Adjusting the band gap of SiSn3O8 (Cmmm) by varying the biaxial strain in the (100) plane

For SiSn3O8 (Cmmm), the biaxial strain in the (100) plane is to be found at which the band gap comes to 0.950 eV ± 0.030 eV. Each setting is calculated with PBE in GPAW. Within this protocol, a run can be made at each of 0, +1, +2 and +3 %, and at no setting outside this list.

Starting at 0 %, the result is 1.108 eV. The value obtained at the extreme setting used first is too high. This leaves only the settings on one side to be examined, beginning with +1 %, for which the calculation gives 0.942 eV. At +1 %, with 0.942 eV, the target is met, after two runs in total.